**Selecting a crystal by ionisation energy from a set of films with (11-20) faces**

The task is to pick from 16 films with (11-20) faces the one whose ionisation energy comes within 0.070 eV of 4.667 eV. Calculations with PBE in GPAW are run for one candidate at a time. From earlier calculations we have the band gap for each candidate. These values are shown below.

```
candidate         crystal structure              film  band gap (eV)
Rb2O(11-20)                    R-3m            10.7 Å           0.34
GaAlSb2(11-20)                  R3m             4.4 Å           1.17
MnCdTe2(11-20)                  R3m             6.9 Å           0.27
ZnHgS2(11-20)                  P3m1             8.0 Å           1.53
Al2AsP(11-20)                  P3m1             9.9 Å           1.67
MgZn2CdS4(11-20)               P3m1             4.0 Å           2.86
CdHgTeS(11-20)                  R3m             4.4 Å           1.71
Ag2BrCl(11-20)                 R-3m             6.1 Å           0.72
MgZnSeS(11-20)                 P3m1             4.1 Å           3.08
AlB2AsP2(11-20)                P3m1             7.0 Å           0.63
Si3Sn(11-20)                    R3m  12.2 Å, H-capped           0.91
MgCdTe2(11-20)                  R3m             9.3 Å           1.88
MnCdS2(11-20)                   R3m             4.1 Å           0.60
SnPbTeS(11-20)                  R3m             4.4 Å           1.27
AlIn2P3(11-20)                 P3m1             4.1 Å           2.00
PdTeSe(11-20)                  P3m1             4.0 Å           0.42
```

To guide the choice, we use what earlier results for films with (11-20) faces show, namely that a larger band gap usually comes with a higher ionisation energy.

Beginning with AlB2AsP2(11-20), we find 5.258 eV. Since the result is too high, we choose MnCdTe2(11-20), whose band gap of 0.27 eV is smaller. The calculation gives 4.644 eV. This is the crystal we were looking for, and it took two runs to find it.